Choosing from crystals that contain copper by effective hole mass

The target is an effective hole mass of 0.23 mₑ, within 0.02 mₑ, among 8 crystals that contain copper. Each candidate's effective hole mass is calculated in turn with r2SCAN in VASP.

The band gap for each candidate, from earlier calculations:

```
candidate    structure  band gap (eV)
NaCuO           I4/mmm          1.678
Ga2CuPSe2        I-4m2          0.556
CaCu2O2       I4_1/amd          1.725
LuMgCuAs2         P3m1          0.524
Al2CuAuSe4         I-4          1.061
MgCuAgSiSe4        I-4          1.141
Cu2HgSiTe4        Aem2          0.357
Cu2HgSiS4        I-42m          0.699
```

Among crystals that contain copper, a larger band gap has mostly gone with a larger effective hole mass in earlier results. That guided the choice here. First candidate: CaCu2O2, giving 0.62 mₑ. The value is too high, so a smaller band gap is needed. NaCuO, at 1.678 eV, gives 3.51 mₑ. Contrary to expectation from band gap, the result for NaCuO lies further from the target. The search continues with another candidate. Since the value is too high, the next choice is LuMgCuAs2, whose band gap is smaller at 0.524 eV. The result is 0.22 mₑ. This is the crystal in question. The search is finished after three runs.